## Tuning the Grüneisen parameter of OsO2 (rutile) by pressure

We ask at which pressure the Grüneisen parameter of OsO2 (rutile) reaches 0.770, within 0.020. PBEsol calculations in VASP 6.6.1 answer this. Calculations are available only at 0, 2.5, 5 and 7.5 GPa.

The first run, at 2.5 GPa, gives 0.661. This is too low. One run does not show which way to go. A second run at 0 GPa gives 0.757. This is within the tolerance of the target, so the search stops.